Among 10 crystals of space group P-31m, we search for a quasiparticle mass enhancement of 1.435, with a tolerance of 0.030. The quasiparticle mass enhancement is calculated for one candidate after another, with PBEsol+DMFT in w2dynamics. The relaxation of the structures was done beforehand, with r2SCAN. DMFT describes the paramagnet at 600 K. For each candidate, the maximum lasting d-shell moment is already known from earlier calculations. The table shows these values.

```
candidate,max. lasting moment of a d shell (μB)
Pd2Pt7,0.1
Nb2N,0.0
Nb6CN2,0.0
Mo2Si,0.1
Ti6NO2,0.1
Ni2Rh7,0.2
BaRu2O6,0.7
Ti2N,0.1
BaMo2O6,0.6
Co7Ni2,1.0
```

I used a trend from earlier results for crystals of space group P-31m. In these, a larger maximum lasting d-shell moment mostly comes with a larger quasiparticle mass enhancement. For Co7Ni2, the first candidate, we get 2.341. That value is too high. We move to a smaller maximum lasting d-shell moment and take Ni2Rh7, whose maximum lasting d-shell moment is 0.2 μB. The result is 1.415. This is within the tolerance of the target. So this is the crystal we were looking for.